Which of the 13 crystals that contain gallium has a transverse speed of sound within 0.1 km/s of 2.8 km/s? I calculated the candidates in turn with PET-OMAD-S, using UPET 0.3.1. Earlier calculations provide the volume per atom for every candidate, as shown in the following table.

```
candidate       structure  volume per atom (Å³)
Ga5AsP4             I-4m2                  20.6
AlGa4As3P2             Cm                  21.7
Ga5As2PN2             R3m                  17.3
Ga3BiP2             I-4m2                  23.4
Al4GaIn5Sb8As2         C2                  30.3
Ga3InB2Sb6           P3m1                  25.5
GaInSbN              Pmm2                  20.9
Ga7Sb3As3P             P1                  24.6
ScGaCu2           Heusler                  14.2
Ga2In3P5            I-4m2                  23.2
Al3Ga3InN7             Cm                  11.5
AlGa2InSb4          P-42m                  30.1
GaAgSe2             I-42d                  24.3
```

Among crystals that contain gallium, a larger volume per atom has generally gone together with a lower transverse speed of sound in earlier results. The selection here is guided accordingly.

For the first candidate, GaInSbN, the transverse speed of sound comes out as 1.7 km/s. That is too low, so the next candidate should have a smaller volume per atom: Al3Ga3InN7, at 11.5 Å³. It gave 4.2 km/s. A linear estimate from the last two results points to a volume per atom near 16.8 Å³. The closest remaining candidate is Ga5As2PN2, at 17.3 Å³, which gives 2.7 km/s. This crystal is therefore the one that was sought.